Using Quantum ESPRESSO 7.5 with PBE, we determine the biaxial strain in the (0001) plane at which the mean nearest-neighbour distance of Si2GeC (P3m1) comes to 2.0807 Å, allowing a tolerance of 0.0010 Å. Runs are limited to -3, -1.5, 0, +1.5 and +3 %, and no intermediate settings are available.

A first calculation is made at 0 % and gives 2.0627 Å.

So far the value is too low. It is known that stretching a crystal usually moves its atoms apart. The search therefore moves to +1.5 %, which gives 2.0712 Å.

Drawing a straight line through the two most recent points gives about +3.2 % for the target. The closest setting we can use is +3 %, and it yields 2.0805 Å.

The result is within the tolerance of the target value, so no further runs are needed.